Which of 10 crystals that contain aluminium has a minimum direct gap of 2.57 eV, within 0.10 eV? I calculate the minimum direct gap with rSCAN in GPAW 26.7.0, one candidate at a time. The crystal structures had been relaxed with PBE before these calculations. For all candidates, the mean atomic mass is known in advance:

```
candidate          mean atomic mass (u)
Al2GaAs3 (P3m1)                      58
Al3As2P (P3m1)                       44
AlInCu2O4 (P-3m1)                    42
AlInAs2 (P-4m2)                      73
AlGaSbAs (Pmm2)                      73
InAlN2 (R-3m)                        42
Al2GaP3 (P3m1)                       36
Al3InAs2P2 (Fmm2)                    51
Al2GaN3 (P3m1)                       28
LiAlAs2O7 (C2)                       27
```

In earlier results for crystals that contain aluminium, the minimum direct gap mostly falls as the mean atomic mass rises, so a higher mean atomic mass points to a smaller minimum direct gap. I picked candidates on that basis. Starting with LiAlAs2O7, I obtain a minimum direct gap of 3.80 eV. Since the value is above the target, I choose Al3As2P, whose mean atomic mass is higher at 44 u. Its result is 2.53 eV. With this result, the search is complete. This is the crystal I was after.